# Using pressure to steer TiAl3 (I4/mmm) toward a chosen electron mean free path at 300 K

We look for the pressure that brings the electron mean free path at 300 K of TiAl3 (I4/mmm) to 16.0 nm, within 0.1 nm, calculating each setting with r2SCAN in the unnamed code. The settings available for the runs are 0, 3, 6 and 9 GPa, and no others.

The first run, at 9 GPa, gives 18.9 nm. The value from the first run, made at the extreme setting, is too high. With only one direction left, we take 3 GPa next. The result is 17.0 nm. A straight line through the last two runs reaches the target at about -0.2 GPa. The nearest available setting is 0 GPa, which gives 16.0 nm. That is within the tolerance, and the search ends after three runs.